The question is which biaxial strain in the (001) plane gives MgZn2Te3 (Imm2) a volume per atom of 30.939 Å³, to within 0.030 Å³, and it is answered by r2SCAN calculations in VASP. Calculations are available only at 0, +1, +2 and +3 %, so the answer has to be chosen from among these settings.

The search opens with a run at +1 %, which gives 30.486 Å³. We know that stretching a crystal usually gives it more volume. With the value so far too low, this tells us to continue with +2 %, and that run yields 30.712 Å³.

On a straight line through the last two points, the target lies at about +3.0 %. The closest setting we can use is +3 %, and there the result is 30.919 Å³. With this result inside the tolerance, the search is finished.

Each run mentioned above appears once in the table that follows, in the order it was done.

```json
[
  {"strain (%)": 1, "volume per atom (Å³)": 30.486},
  {"strain (%)": 2, "volume per atom (Å³)": 30.712},
  {"strain (%)": 3, "volume per atom (Å³)": 30.919}
]
```